A crystal with a maximum zone-centre phonon frequency without LO shift of 381 cm⁻¹, within a tolerance of 20 cm⁻¹, is sought among 13 crystals that contain indium. Calculations are performed one crystal at a time, with PBEsol in the unnamed plane-wave code. The mean atomic mass of each candidate is already known and is listed below.

\begin{tabular}{lrr}
\hline
candidate & structure & mean atomic mass (u) \\
\hline
Ga2In3P5 & Imm2 & 63.88 \\
GaIn3SbAs3 & Amm2 & 95.09 \\
InAgSe2 & P3m1 & 95.16 \\
InAu2Pd & P3m1 & 153.79 \\
YV2InO8 & I-4 & 36.13 \\
LiInS2 & I-42d & 46.47 \\
RbInTe2 & I4/mcm & 113.87 \\
InSbS2 & P-6m2 & 75.17 \\
Lu3InN4 & C2/m & 86.97 \\
CuInS2 & I-42d & 60.62 \\
Sc6InN7 & C2/m & 34.47 \\
InNi2Cu & P4/mmm & 73.94 \\
InI & Cmcm & 120.86 \\
\hline
\end{tabular}

In earlier results for crystals that contain indium, the mean atomic mass and the maximum zone-centre phonon frequency without LO shift mostly move in opposite directions: a higher mean atomic mass goes with a lower maximum zone-centre phonon frequency without LO shift. This trend is used in selecting the next candidate.

RbInTe2 was calculated first and yielded 183 cm⁻¹.

As the last result is too low, InSbS2, with a lower mean atomic mass (75.17 u), was calculated next and gave 278 cm⁻¹.

Being below the target, the result points to a lower mean atomic mass. For CuInS2 (mean atomic mass 60.62 u), the calculation gave 319 cm⁻¹.

A straight line through the last two results put the target at a mean atomic mass of about 38.62 u. Of the remaining candidates, YV2InO8 came nearest (36.13 u) and gave 820 cm⁻¹.

As the last result is too high, LiInS2, with a higher mean atomic mass (46.47 u), was calculated next and gave 379 cm⁻¹.

This crystal reproduces 381 cm⁻¹ within the tolerance and is therefore the one that was looked for.